### Search over thickness of a film with (11-20) faces for a target surface energy in GeSe (R3m)

This search looks for the thickness of a film with (11-20) faces that brings the surface energy of GeSe (R3m) to 0.372 J/m² within 0.005 J/m². All runs use PBEsol in Quantum ESPRESSO 7.5. The available settings were limited to 3.9, 7.8, 11.7 and 15.7 Å.

A first run is made at 7.8 Å and gives 0.337 J/m².

The result lies below the target. To find out which way to move, the next run is made at 3.9 Å, which gives 0.282 J/m².

The last step went the wrong way, so the next run is at 15.7 Å, on the other side. It gives 0.375 J/m².

Here the target of 0.372 J/m² is met within the tolerance, after three runs in total.